**Finding the wanted minimum direct gap among crystals that contain tellurium**

We search 14 crystals that contain tellurium for a minimum direct gap of 1.9 eV, with a tolerance of 0.1 eV. Candidates are calculated one by one using SCAN in GPAW. These calculations start from structures relaxed with r2SCAN.

The following table gives the known mean atomic mass for each candidate.

| candidate | structure | mean atomic mass (u) |
|---|---|---|
| Cd4TeSe3 | Cm | 101.77 |
| In2TeS | Ima2 | 97.32 |
| Cs2TeCl6 | Fm-3m | 67.35 |
| Ge6Te3Se2S | C2/m | 84.05 |
| Zn2Cd2Te2SeS | Pmm2 | 90.23 |
| ZnTe | zinc blende | 96.49 |
| Ge3Sn2Te3S2 | Cm | 90.22 |
| InTe | I4/mcm | 121.21 |
| MgZn2TeSe2 | P3m1 | 73.43 |
| MgTe | NiAs type | 75.95 |
| ZnTe | P6_422 | 96.49 |
| K6ZnTe4 | P6_3mc | 73.67 |
| Ca4TeSe3 | Pm-3m | 65.60 |
| ZnCdTe2 | P3m1 | 108.25 |

Earlier results for crystals that contain tellurium show that those with a higher mean atomic mass mostly have a smaller minimum direct gap. This guides the choice of the next candidate.

We start with Ge6Te3Se2S and obtain a minimum direct gap of 0.3 eV. We need a higher value and therefore a lower mean atomic mass. The next candidate, Cs2TeCl6 (67.35 u), yields 3.0 eV. The last two results, joined by a straight line, point to a mean atomic mass near 74.15 u. Running K6ZnTe4, whose mean atomic mass of 73.67 u is the nearest among those left, gives 1.9 eV. This crystal meets the target of 1.9 eV, and the search stops here.